The question is which biaxial strain in the (010) plane gives Zn2SiGeP4 (Pc) a density of 3.673 g/cm³, with a tolerance of 0.010 g/cm³. r2SCAN calculations in VASP 6.6.1 settle it. Only the settings 0, +1.2, +2.4 and +3.6 % are available for calculation, and no values in between can be run.

The first run, at 0 %, gives 3.804 g/cm³. It is known that stretching a crystal usually lowers its density. Because the current value is too high, the next run used +2.4 % and obtained 3.671 g/cm³. Since the result is within the tolerance, the search ends. Interpolating between the runs places exactly 3.673 g/cm³ near +2.36 %.